Searching films with (11-20) faces for a chosen ionisation energy

The aim was to find, among 8 films with (11-20) faces, one whose ionisation energy is 5.8 eV to within 0.1 eV, calculating candidates one after another with PBEsol in GPAW with local orbitals. Each structure was first relaxed with PBE, and these calculations started from the result.

Earlier calculations provide the band gap for the candidates, as summarised in the table.

```
candidate            crystal structure                    film  band gap (eV)
GeSn3C2(11-20)                    P3m1                   3.8 Å           0.55
GaAlN2(11-20)                        –  8 Å, Ga at the surface           2.04
Al5Ga3B2N10(11-20)                   –   8 Å, B at the surface           2.11
InN(11-20)                    wurtzite                   3.6 Å           1.23
MgCd2Te2Se(11-20)                 P3m1                   4.5 Å           2.33
MnCdS2(11-20)                      R3m                   4.1 Å           0.71
Pb3TeSeS(11-20)                   P3m1                   6.6 Å           0.71
Al5Ga3In2N10(11-20)                  –  8 Å, In at the surface           1.25
```

In earlier results for films with (11-20) faces, the ionisation energy was mostly higher where the band gap was larger. The search uses this as a guide.

The first candidate is Al5Ga3B2N10(11-20), whose ionisation energy comes out as 5.4 eV.

The result is under the target, so the next choice was MgCd2Te2Se(11-20), with its larger band gap of 2.33 eV. It gives 5.8 eV.

This is within the tolerance, so the crystal sought has been found after two runs.